Among 10 crystals that contain indium, one with a maximum zone-centre phonon frequency without LO shift of 465.7 cm⁻¹ ± 20.0 cm⁻¹ is to be found. PET-MAD-S 1.6 calculations in UPET 0.3.1 are made for one candidate at a time.

Values of mean nearest-neighbour distance, known for each candidate from previous calculations, are summarised in the following table.

| candidate | structure | mean nearest-neighbour distance (Å) |
|---|---|---|
| GaInO3 | P6_3/mmc | 1.9883 |
| GaIn2B3N6 | Cm | 1.7196 |
| Al5InP6 | Pmm2 | 2.3820 |
| InAg2Sn | Cmmm | 3.0874 |
| Ti4InSbC2 | P-6m2 | 2.3438 |
| GaIn5P6 | P3m1 | 2.5044 |
| Ga3In3AsP5 | P3m1 | 2.4364 |
| InCuAg2Au | R3m | 2.7784 |
| AlIn3SbAs3 | Pmm2 | 2.5766 |
| GaIn4Sb3As2 | Imm2 | 2.6361 |

Among crystals that contain indium, a larger mean nearest-neighbour distance has mostly been found together with a lower maximum zone-centre phonon frequency without LO shift in earlier results. The choice of the next candidate was guided by this.

1. A first calculation for GaIn5P6 yields 361.3 cm⁻¹.
2. The result is below the target. Al5InP6, whose mean nearest-neighbour distance is smaller (2.3820 Å), is calculated next, and 459.1 cm⁻¹ is obtained.

This crystal is therefore the one that was sought, and the search ends after two runs.